I search 16 films that contain gallium for an ionisation energy of 8.569 eV ± 0.090 eV, calculating one candidate after another with HSE06@PBE in GPAW. The geometries come from an earlier relaxation with PBEsol.

For each candidate, the band gap is already known from earlier calculations:

```
candidate,crystal structure,film,band gap (eV)
GaAlAs2(11-20),R3m,10.0 Å,1.353
GaInSb2(11-20),–,"9 Å, Sb at the surface",1.374
Ga2AsP(11-20),P3m1,5.9 Å,1.524
GaIn2P3(100),Imm2,6.1 Å,1.182
GaNO4(100),I-4,6.8 Å,4.504
LiGaO2(11-20),R-3m,7.3 Å,4.115
AlGaInN3(11-20),P3m1,8.1 Å,2.031
Al3GaS6(010),Cm,3.6 Å,2.707
Ga3AlN4(010),Cm,6.3 Å,3.314
AlGa3In2As6(10-10),P31m,6.1 Å,1.368
AlGaPN(010),Cm,5.2 Å,2.019
Al2Ga4BiSbP4(11-20),–,"8 Å, Bi at the surface",1.413
BaLiGaP2(100),I-4m2,7.9 Å,0.682
AlGa2As2P(010),Imm2,11.9 Å,1.569
AlGaInP3(010),Imm2,4.0 Å,2.494
Ga3As2P(10-10),P6_3mc,3.4 Å,2.616
```

Among films that contain gallium, a larger band gap has mostly gone with a higher ionisation energy in earlier results. This guides which candidate I try next.

First, Ga2AsP(11-20): 5.836 eV.

The result is below the target. Next is GaNO4(100), whose band gap is larger at 4.504 eV. It gives 8.546 eV.

This meets the target: GaNO4(100), with 8.546 eV. I needed two runs.